The aim was to find which of 8 crystals that contain oxygen had a mean nearest-neighbour distance of 2.4906 Å, within 0.0100 Å. The mean nearest-neighbour distance was calculated for one candidate at a time with PBEsol in VASP.

Each candidate's mean atomic mass was available in advance and is tabulated here.

\begin{tabular}{lr}
\hline
candidate & mean atomic mass (u) \\
\hline
LaZrNO2 (Pmma) & 55.23 \\
ZnP2O6 (C2/c) & 24.81 \\
MgTaO3 (cubic perovskite) & 50.65 \\
Ba2LaAg3O6 (P4/mmm) & 69.43 \\
ZrHf2TiO8 (Cmmm) & 52.01 \\
Rb2KTaO8 (I-42m) & 43.25 \\
SnPbCl2O (Pmmn) & 82.56 \\
Mg14FeCuO16 (P4/mmm) & 22.36 \\
\hline
\end{tabular}

Among crystals that contain oxygen, a higher mean atomic mass had mostly gone with a larger mean nearest-neighbour distance in earlier results. The search used this as a guide, within crystals that contain oxygen only. The search began with ZrHf2TiO8, which gave 2.0154 Å. Too low. A higher mean atomic mass was sought, and SnPbCl2O, at 82.56 u, gave 2.4847 Å. It matched 2.4906 Å within the tolerance, which identified it as the crystal looked for. The search took two runs.